**Adjusting the lattice parameter a of Si6GeSn (R3m) by varying the pressure**

For Si6GeSn (R3m), the pressure is to be found at which the lattice parameter a comes to 8.00 Å ± 0.01 Å. Each setting is calculated with GFN1-xTB in tblite 0.8.0. Calculations are available only at the following settings: 0, 1, 2 and 3 GPa.

Starting at 1 GPa, the result is 8.06 Å. So far the result is too high. It is known that pressure usually shortens the lattice parameters. The search therefore continues with 2 GPa, and the calculation returns 8.03 Å. From the last two results a linear estimate of 3.0 GPa follows. The nearest available setting to this is 3 GPa, which gives 8.00 Å. With this the target of 8.00 Å is met within the tolerance, and the search is complete.

Each run mentioned above appears once in the table below, in the order of execution.

| pressure (GPa) | a (Å) |
|---|---|
| 1 | 8.06 |
| 2 | 8.03 |
| 3 | 8.00 |